Among 10 crystals that contain scandium, the aim is to find one whose effective electron mass is 0.398 mₑ, within 0.020 mₑ. Each candidate is calculated in turn with LDA using CP2K 2026.2. The geometries come from an earlier relaxation with PBEsol.

For each candidate, the band gap is already known from earlier calculations:

| candidate | band gap (eV) |
|---|---|
| LaYSc2O6 (P4/mmm) | 2.437 |
| YScGaN3 (P3m1) | 0.693 |
| Sc2Al4GaBN8 (I-4m2) | 2.615 |
| ScGaO3 (R3c) | 3.772 |
| YSc2AlO6 (P-6m2) | 3.278 |
| ScAlGaN3 (P3m1) | 1.242 |
| ScAlGa2N4 (P-42m) | 2.547 |
| Y2ScAlO6 (R-3) | 4.327 |
| ScInN2 (R-3m) | 1.778 |
| YSc2InN4 (I-4m2) | 0.631 |

Earlier results for crystals that contain scandium show that those with a larger band gap mostly have a larger effective electron mass. This guides the choice of the next candidate.

For the first candidate, ScInN2, the result is 0.688 mₑ. The result is above the target. The next candidate, YSc2InN4, has a smaller band gap of 0.631 eV and gives 0.271 mₑ. By a linear estimate from the last two results, the target lies near a band gap of 0.980 eV. The closest remaining candidate is ScAlGaN3 (1.242 eV), which gives 0.455 mₑ. On a straight line through the two latest results, the target corresponds to a band gap near 1.053 eV. Next is YScGaN3, the closest of those left at 0.693 eV. It gives 0.351 mₑ. The search ended without a match. Judging by the results so far and the rule that guided the search, the wanted crystal should have a band gap between 0.693 eV and 1.242 eV, but none of the untried candidates falls in that range. The closest result was that of YScGaN3, at 0.351 mₑ.